Calculations with PBEsol in VASP 6.6.1 were used to find which of 15 crystals of space group R3 has a formation energy of -1.616 eV/atom, within 0.080 eV/atom. We calculated one candidate at a time. Earlier calculations provide the volume per atom for every candidate. These values are given in the following table.

| candidate | volume per atom (Å³) |
|---|---|
| TaNb5P6 | 18.779 |
| TiCoNiSnO6 | 10.501 |
| CdCuSiGeO6 | 10.135 |
| GaIn6P7 | 24.552 |
| Ti2CdSnO6 | 12.342 |
| Ti2MnNiO6 | 10.077 |
| AlGa2InSe6 | 22.055 |
| MgHgSi2S6 | 18.482 |
| FeCoBi2O6 | 11.396 |
| LuAl2GaO6 | 9.877 |
| FeRuSb2O6 | 12.081 |
| Ga5InAs4P2 | 22.610 |
| Co4SiGe3 | 11.632 |
| CrCuSn2O6 | 11.256 |
| KLiBi2O6 | 13.692 |

The search is guided by a trend seen in earlier results for crystals of space group R3. In these, a larger volume per atom is mostly accompanied by a higher formation energy.

The first calculation, for GaIn6P7, gave -0.227 eV/atom. To lower the result, the next candidate needed a smaller volume per atom. KLiBi2O6, with 13.692 Å³, gave -1.187 eV/atom. With the result above the target, we turned to CrCuSn2O6, whose volume per atom of 11.256 Å³ is smaller. It yielded -1.474 eV/atom. A straight line through the last two results puts the target at a volume per atom of about 10.051 Å³. Of the remaining candidates, Ti2MnNiO6 comes nearest, at 10.077 Å³, and it gave -2.320 eV/atom. Since the value was below the target, we chose a crystal with a larger volume per atom. The choice was TiCoNiSnO6, at 10.501 Å³, which gave -1.675 eV/atom. It is therefore the crystal that was looked for. The search required five runs.